One candidate at a time, the band gap of 8 crystals that contain silicon is calculated with HSEsol in the unnamed plane-wave code until one comes to 5.05 eV within 0.20 eV. All structures were relaxed with PBEsol before these calculations. The candidates are listed below with their mean atomic mass, which is already known.

```
candidate    structure  mean atomic mass (u)
TiSiC2          P6_3mc                    25
La2NiSiS6       P4/mmm                    56
TiSi3Sn2O12         P2                    31
YAlSi2O7            C2                    26
CdSiAs2          I-42d                    73
SiO2            P3_221                    20
Si3As4            P31c                    55
CdSiP2           I-42d                    51
```

The choice is guided by earlier results for crystals that contain silicon: where the mean atomic mass is higher, the band gap is mostly smaller.

The search starts with CdSiP2, which gives 1.91 eV. That is too low. The next candidate has a lower mean atomic mass: TiSi3Sn2O12 (31 u), which gives 5.14 eV. The result for TiSi3Sn2O12, 5.14 eV, meets the target of 5.05 eV.